**Screening crystals that contain gallium by density**

I have 14 crystals that contain gallium to choose from and want one with a density of 4.35 g/cm³, within 0.10 g/cm³. The density is calculated with PBE+D3 in CP2K 2026.2, candidate by candidate. The table below gives the mean atomic mass of each candidate, which is known in advance.

| candidate | structure | mean atomic mass (u) |
|---|---|---|
| Al4GaAs5 | Imm2 | 55.23 |
| Li2GaInO4 | P-3m1 | 32.80 |
| Lu2GaInO6 | R3 | 63.05 |
| Ga2BSbAs2 | Cm | 70.31 |
| GaAuTeSe | P-6m2 | 118.32 |
| GaPO4 | P3_121 | 27.45 |
| AlGa6Sb3As4 | R3m | 79.31 |
| Ga4SbAs3 | P-43m | 78.18 |
| GaAgH4O4 | P2/m | 24.56 |
| AlGaIn2As4 | Pmm2 | 78.25 |
| LiGaSeS | Cm | 46.92 |
| Ga3Sb2As | Imm2 | 87.94 |
| GaIn3As3N | Pmm2 | 81.62 |
| GaInSe2 | P3m1 | 85.62 |

Earlier results on crystals that contain gallium link a higher mean atomic mass to a higher density in most cases, and I rely on that when picking candidates.

My first calculation is for Lu2GaInO6, and it gives 8.27 g/cm³.

Since the value is too high, I choose a crystal with a lower mean atomic mass, namely GaAgH4O4 at 24.56 u. Its result is 4.33 g/cm³.

With this crystal I have found the one with 4.35 g/cm³, after two runs in all.